We require a crystal, from 10 crystals that contain carbon, whose net spin moment per atom is 0.95 μB (tolerance 0.02 μB). Each candidate is calculated in turn with VASP 6.6.1 at the r2SCAN level. All structures were first relaxed at the PBEsol level. Previous calculations provide the density of states near the Fermi level for each candidate, as follows.

| candidate | DOS within 0.2 eV of the Fermi level (states/eV per atom) |
|---|---|
| TaMnC (I-4m2) | 0.599 |
| Nb2Cr2C3 (I4/mmm) | 0.558 |
| CrWCN (I-4m2) | 0.475 |
| HfCrC (P3m1) | 0.550 |
| Fe3Ni3C2 (C2) | 0.591 |
| TaMnC2 (Amm2) | 0.639 |
| TiSnPbC (P3m1) | 0.535 |
| ZnFe3C (Pm-3m) | 0.752 |
| ScCrInC (P-6m2) | 0.452 |
| TiSiSnC (Pmm2) | 0.426 |

Past results for crystals that contain carbon suggest that a higher density of states near the Fermi level mostly means a larger net spin moment per atom, and this is used to guide the search.

We began with CrWCN, which gives 0.62 μB.

This is below the target, so a crystal with a higher density of states near the Fermi level was chosen next: Fe3Ni3C2, whose density of states near the Fermi level is 0.591 states/eV per atom. It gives 0.94 μB.

This is the crystal sought, and the search ends after two runs.